### Searching cadmium-doped crystals for a target change in volume per atom

The goal is a change in volume per atom of -0.82 %, within 0.20 %, among 13 cadmium-doped crystals. We calculate candidates one by one with PBE in VASP 6.6.1.

The table below lists the distance to the site's neighbours of each candidate from earlier calculations.

| candidate | crystal structure | defect | mean distance to neighbours (Å) |
|---|---|---|---|
| Ag | fcc | Cd-doped, cell of 27 atoms | 2.9498 |
| AlNi | R-3m | Cd-doped, cell of 32 atoms | 2.7028 |
| LaTl3 | Cu3Au type | Cd-doped, cell of 32 atoms | 3.4356 |
| AlGaIn2N4 | I-4 | Cd-doped, cell of 32 atoms | 2.2250 |
| Au2P3 | C2/m | Cd-doped, cell of 30 atoms | 2.5144 |
| BiFeO3 | R3c | Cd-doped, cell of 30 atoms | 2.2954 |
| GaInSb2 | R3m | Cd-doped, cell of 28 atoms | 2.8046 |
| ZnCu2O4 | I4_1/amd | Cd-doped, cell of 28 atoms | 2.1764 |
| InTl | R-3m | Cd-doped, cell of 32 atoms | 3.4190 |
| CrAl3O6 | R3 | Cd-doped, cell of 40 atoms | 2.2340 |
| AlCuO2 | R-3m | Cd-doped, cell of 28 atoms | 2.2383 |
| AlGaSbAs | P3m1 | Cd-doped, cell of 36 atoms | 2.7293 |
| GaInBi2O6 | R3 | Cd-doped, cell of 30 atoms | 2.2359 |

We choose candidates using a trend from earlier results for cadmium-doped crystals: where the distance to the site's neighbours is larger, the change in volume per atom is mostly smaller.

First comes Cd-doped CrAl3O6, with a result of 3.05 %.

This is too high, so we move to a crystal with a larger distance to the site's neighbours: Cd-doped Ag, with 2.9498 Å. It gives 0.50 %.

Fitting a straight line to the last two results gives about 3.3203 Å for the distance to the site's neighbours. The closest candidate left is Cd-doped InTl (3.4190 Å), which yields -0.94 %.

That makes this crystal the one we want, and we stop here.